## Adjusting the pressure until AlNi (CsCl type) has the wanted transverse speed of sound

I search for the pressure that gives AlNi (CsCl type) a transverse speed of sound of 3.610 km/s, within 0.008 km/s. The runs use PBEsol in VASP. The available runs cover 0, 2.5, 5 and 7.5 GPa, with nothing in between.

At 5 GPa, the first run comes out at 3.722 km/s. Too high so far, and one point does not show which way to move. A second run at 0 GPa gives 3.611 km/s. This meets the target 3.610 km/s within the tolerance, so no further runs are needed.